Target: a mean nearest-neighbour distance of 2.428 Å for In4Cu4Se7S (Imm2), within 0.001 Å. The strain along [010] under uniaxial stress is varied, and each run is calculated with r2SCAN in VASP 6.6.1. The available settings are limited to -3.6, -2.4, -1.2 and 0 %.

At 0 %, the first run yields 2.431 Å.

The value so far is too high. Since stretching a crystal usually moves its atoms apart, the next setting is -1.2 %, which gives 2.428 Å. This satisfies the target within tolerance, and the search ends.